To find, among 9 films with (0001) faces that contain gold, the one with a surface energy of 1.10 J/m², within 0.01 J/m², I calculated the candidates one by one using PBEsol in VASP 6.6.1.

The table below lists the mean nearest-neighbour distance of each candidate, taken from earlier calculations.

```
candidate	crystal structure	film	mean nearest-neighbour distance (Å)
AgAu2(0001)	CdI2 type	14.1 Å	2.8624
Ga2InAu2(0001)	P6_3/mmc	6.4 Å	2.5957
Au(0001)	P6_3/mmc	4.8 Å	2.8661
Mg3Au(0001)	P6_3/mmc	8.5 Å	2.7449
CuAu2(0001)	P-3m1	6.6 Å	2.6482
Ag3Au(0001)	P6_3/mmc	9.4 Å	2.8571
Mg2Au3(0001)	P-3m1	5.6 Å	2.6672
LaAu3(0001)	P6_3/mmc	4.7 Å	2.9831
InAu3O2(0001)	R-3m	6.8 Å	2.0696
```

The choice was guided by earlier results for films with (0001) faces that contain gold, where those with a larger mean nearest-neighbour distance mostly also have a higher surface energy.

I started with AgAu2(0001), whose surface energy came out at 0.88 J/m².

This was too low, which called for a larger mean nearest-neighbour distance. I chose LaAu3(0001) at 2.9831 Å, and the result was 1.10 J/m².

This is therefore the crystal the search was meant to find, reached after two runs.